Finding a crystal with a set band gap among crystals that contain thallium

The target is a band gap of 2.12 eV, within 0.08 eV. The candidates are 10 crystals that contain thallium. Each run uses PW91 in SIESTA 5.4.2 on one candidate. These calculations start from structures relaxed with PBE. The mean atomic mass is known for all candidates. The table lists it.

| candidate | structure | mean atomic mass (u) |
|---|---|---|
| V2Tl4O7 | P-3m1 | 79.34 |
| NbTl3Se4 | I-43m | 127.74 |
| Cs2TlBiI6 | Fm-3m | 144.06 |
| GaTlTeSe | P4/mbm | 120.17 |
| Cs2TlBiF6 | Fm-3m | 79.32 |
| InTl | Imma | 159.60 |
| Cs2TlBiCl6 | Fm-3m | 89.19 |
| Cs2TlBiBr6 | Fm-3m | 115.86 |
| Tl3SbTe3 | R3m | 159.67 |
| TiTl2As2S6 | P-3 | 72.62 |

For crystals that contain thallium, earlier results link mean atomic mass and band gap. A higher value of one mostly comes with a lower value of the other. The choice of candidates follows this.

Cs2TlBiBr6 is calculated first. It gives 1.74 eV. This is below the target. The next crystal is Cs2TlBiCl6, whose mean atomic mass of 89.19 u is lower. It gives 2.19 eV. This is within the tolerance. This crystal is the one sought.